### Finding a crystal with a set density among crystals of space group P6/mmm

Which of 9 crystals of space group P6/mmm reaches a density of 16.981 g/cm³, within 0.090 g/cm³? We answer this with PET-OMat-S in UPET, calculating one candidate at a time. Below, we list the mean atomic mass that is already known for each candidate.

```
candidate  mean atomic mass (u)
ScH2Cl                     20.6
LiCu2                      44.7
GdPt5                     188.8
Co6MoSi6                   47.5
YB2                        36.8
ZrTi3B8                    26.8
ScZn3C2                    44.2
YZn3C2                     51.5
LaZn3C2                    59.8
```

Earlier results for crystals of space group P6/mmm show that those with a higher mean atomic mass mostly have a higher density. This guides the choice among the candidates.

First, we calculate YZn3C2 and obtain 6.491 g/cm³.

To raise the value, the next candidate is GdPt5, with a higher mean atomic mass of 188.8 u. It gives 16.973 g/cm³.

This is the crystal the search looks for, so the search stops.